Among 8 crystals of space group P-43m, a crystal with a maximum instantaneous d-shell moment of 2.75 μB, within 0.10 μB, is sought. Each maximum instantaneous d-shell moment comes from a PBEsol+DMFT calculation in w2dynamics, done one candidate after another. Relaxation of the structures had been done with PBEsol in advance. The calculations assume a paramagnet at 600 K.

Each candidate's maximum lasting d-shell moment, known from earlier calculations, is given in the following table.

| candidate | max. lasting moment of a d shell (μB) |
|---|---|
| Zn3CuS4 | 0.05 |
| Fe7RhRe4Si4 | 1.38 |
| Mn4Se3S | 4.42 |
| V4Fe7RhSi4 | 0.65 |
| Mn4Fe7RhSi4 | 2.85 |
| FeCu3S4 | 2.18 |
| VCu3S4 | 0.00 |
| ZnCu3S4 | 0.04 |

Guiding the choice here is a trend from earlier results for crystals of space group P-43m, in which a larger maximum lasting d-shell moment mostly comes with a larger maximum instantaneous d-shell moment. The search begins with V4Fe7RhSi4, which gives 1.78 μB. Since the result is too low, FeCu3S4 is chosen for its larger maximum lasting d-shell moment (2.18 μB). It gives 2.58 μB. The last two results, joined by a straight line, suggest a maximum lasting d-shell moment near 2.51 μB. Next is Mn4Fe7RhSi4 (2.85 μB), the closest remaining, with 3.15 μB. After three runs, no crystal matching the target of 2.75 μB was found. The results and the search rule place the required maximum lasting d-shell moment between 2.18 μB and 2.85 μB. No remaining candidate lies in this interval. Closest so far: FeCu3S4, with 2.58 μB.